The question for this part of the work was at what strain along [110] under uniaxial stress the uniaxial stress of ScN (rock salt) comes to -11.08 GPa, within 1.00 GPa. We answered it with SCAN calculations in VASP 6.6.1. The set of settings we were able to run comprises -2.4, -1.2, +1.2 and +2.4 % and nothing else.

The first run, at +2.4 %, gave 8.78 GPa.
The value obtained so far was too high, and since more stretching needs more tensile stress, the search moved to -1.2 %, which gave -5.66 GPa.
A straight line through the last two runs reaches the target at about -2.6 %. The nearest available setting is -2.4 %, and the run there gave -11.06 GPa.
That is close enough to the target of -11.08 GPa, and no further runs were needed.